MnGa3Co3Pb (R3): adjusting biaxial strain in the (0001) plane to reach a chosen density

We want to find the biaxial strain in the (0001) plane at which the density of MnGa3Co3Pb (R3) reaches 9.79 g/cm³, within 0.01 g/cm³. To answer this, we run calculations with PBEsol in GPAW. We can only run the calculations at -2, -1, 0, +1 and +2 %.

The search starts at 0 %, where the result is 9.71 g/cm³. So far the result is too low. We know that stretching a crystal usually lowers its density. This points to -2 %, which yields 9.88 g/cm³.

Drawing a straight line through the last two results, we place the target at about -0.9 %. At -1 %, the nearest setting we can use, the result is 9.79 g/cm³. Since the value is within the tolerance, the search ends.

The following table summarises each run of this search in the order it takes place.

| strain (%) | density (g/cm³) |
|---|---|
| 0 | 9.71 |
| -2 | 9.88 |
| -1 | 9.79 |